### Searching films with (110) faces for one with the wanted ionisation energy

I looked for one of 11 films with (110) faces with an ionisation energy of 5.657 eV within 0.050 eV, calculating the candidates one by one with PBEsol+D3(BJ) in GPAW 26.7.0. Bear in mind that the structures were relaxed with a different method, r2SCAN, before these runs.

For each candidate, the band gap is known from earlier work, and I've listed it below.

| candidate | crystal structure | film | band gap (eV) |
|---|---|---|---|
| Rb2SiF6(110) | Fm-3m | 11.9 Å | 6.663 |
| GaSb(110) | zinc blende | 8.6 Å | 0.606 |
| GaAs(110) | zinc blende | 6.0 Å | 0.274 |
| InSb(110) | zinc blende | 13.8 Å | 0.467 |
| Li2SiO3(110) | Cmc2_1 | 9.3 Å | 4.315 |
| SrCaPCl(110) | P4/mmm | 15.2 Å | 0.621 |
| CuBr(110) | zinc blende | 4.0 Å | 1.419 |
| CdGeAs2(110) | I-42d | 8.4 Å | 0.632 |
| Ga2SeS(110) | Pmn2_1 | 10.4 Å | 1.420 |
| MgTe(110) | rock salt | 12.5 Å | 0.588 |
| HgS(110) | zinc blende | 4.2 Å | 1.218 |

For films with (110) faces, previous results suggest that where the band gap is larger, the ionisation energy is mostly higher too. I let that guide the search.

I started with HgS(110), which came out at 5.590 eV. Since the result is below the target, I picked Ga2SeS(110), whose band gap is larger, at 1.420 eV. It came out at 5.580 eV. The result for Ga2SeS(110) moved away from the target, against the rule of thumb, so the band gap is clearly not all that counts. With the result too low, I turned to Li2SiO3(110), which has a larger band gap (4.315 eV), and obtained 5.652 eV. So this is the crystal in question, and the search ended after three runs.